The aim here is to find the biaxial strain in the (110) plane at which HgPbSe2 (P-4m2) attains a volume per atom of 34.893 Å³, to within 0.010 Å³. The answer comes from calculations with mBEEF, run in VASP. Within this study, a crystal can be computed at 0, +1, +2 and +3 % only.

The first run, at 0 %, gives 34.681 Å³. It is well established that stretching a crystal usually gives it more volume. As the current result was too low, the setting +2 % was the sensible next choice, and it returned 34.888 Å³. That is close enough to the target of 34.893 Å³, so the search stops after two runs.